## Identification of a crystal with a target change in volume per atom among tellurium-doped crystals

Which of the 12 tellurium-doped crystals has a change in volume per atom of 2.278 %? A result within 0.040 % is accepted, and the change in volume per atom is obtained for each candidate separately from Stillinger-Weber calculations in LAMMPS 22 Jul 2025.

The table below lists the distance to the site's neighbours of the candidates, taken from earlier calculations.

```
candidate   crystal structure                      defect  mean distance to neighbours (Å)
Cd4Se3S                  P3m1  Te-doped, cell of 32 atoms                             2.73
Cd2SeS                   P3m1  Te-doped, cell of 36 atoms                             2.73
Cd4Hg2Se5S               P3m1  Te-doped, cell of 36 atoms                             2.75
Zn2HgSeS2                P3m1  Te-doped, cell of 36 atoms                             2.71
ZnCdSeS                  P3m1  Te-doped, cell of 36 atoms                             2.67
Cd3SeS2                    Cm  Te-doped, cell of 36 atoms                             2.72
CdSe              zinc blende  Te-doped, cell of 32 atoms                             2.75
Cd6SeS5                    Cm  Te-doped, cell of 24 atoms                             2.71
Zn3HgSe2S2               Pmm2  Te-doped, cell of 32 atoms                             2.60
Zn5HgSeS5                P3m1  Te-doped, cell of 48 atoms                             2.57
HgS               zinc blende  Te-doped, cell of 32 atoms                             2.74
Cd3Hg3Se5S               P3m1  Te-doped, cell of 36 atoms                             2.75
```

Earlier results for tellurium-doped crystals show a tendency for a larger distance to the site's neighbours to go with a smaller change in volume per atom, and this tendency guides the search.

Te-doped CdSe is calculated first. The result is 1.285 %.

A value below the target calls for a crystal with a smaller distance to the site's neighbours. The choice falls on Te-doped Zn3HgSe2S2 (2.60 Å), which yields 2.252 %.

The search is concluded here, as this crystal gives the required value.